### Searching among crystals that contain arsenic for a chosen shear modulus

Here the search runs over 10 crystals that contain arsenic: the aim is a shear modulus of 36.2 GPa, within 3.0 GPa, and each candidate is calculated on its own with r2SCAN+rVV10 in VASP.

Here are the candidates alongside their volume per atom, as found in earlier calculations.

| candidate | volume per atom (Å³) |
|---|---|
| MoAsBr (R3m) | 20.7 |
| In3AsP2 (P3m1) | 26.3 |
| NiAs2O6 (P-31m) | 9.6 |
| In4AsPN2 (P-42m) | 20.6 |
| As2Te2Se (R-3m) | 26.7 |
| Al3As2P (I-4m2) | 21.9 |
| BAsO4 (I-4) | 11.2 |
| BAs (zinc blende) | 13.6 |
| Ga3AsP2 (P3m1) | 20.9 |
| In3As2P (I-4m2) | 27.3 |

Previous results for crystals that contain arsenic suggest a useful rule: where the volume per atom is larger, the shear modulus is mostly lower. The search makes use of this.

The first candidate is MoAsBr, with a shear modulus of 32.3 GPa. The last result is too low. Going to a smaller volume per atom means In4AsPN2, with 20.6 Å³, and its result is 34.7 GPa. In4AsPN2, at 34.7 GPa, meets the target, which brings the search to an end after two runs.